## Mean nearest-neighbour distance of LiBiS2 (P4/mmm) as a function of biaxial strain in the (001) plane

At which biaxial strain in the (001) plane does the mean nearest-neighbour distance of LiBiS2 (P4/mmm) reach 2.714 Å, within 0.001 Å? PBE calculations in Quantum ESPRESSO 7.5 answer this. The answer is limited to the computed settings, which are 0, +0.75, +1.5 and +2.25 %.

The first run, at +2.25 %, gives 2.710 Å. Because the first run, at the end of the range, gave too low a value, all remaining candidates lie on one side. The next is +1.5 %, with a result of 2.714 Å. The result lies within the tolerance, and the search stops here.